Choosing the thickness of a film with (10-10) faces at which ZnCoTe2 (P-3m1) attains a required work function

We want the thickness of a film with (10-10) faces at which ZnCoTe2 (P-3m1) has a work function of 4.37 eV, within 0.02 eV. To find it, runs are made with PBEsol in VASP. Only the settings 3.6, 7.3, 10.9 and 14.5 Å are available for calculation.

We begin at 7.3 Å, which gives 4.64 eV. That is too high, and one run does not show which way to go, so a second run is made at 3.6 Å. It gives 4.36 eV. Since this is close enough to 4.37 eV, the search ends at this point.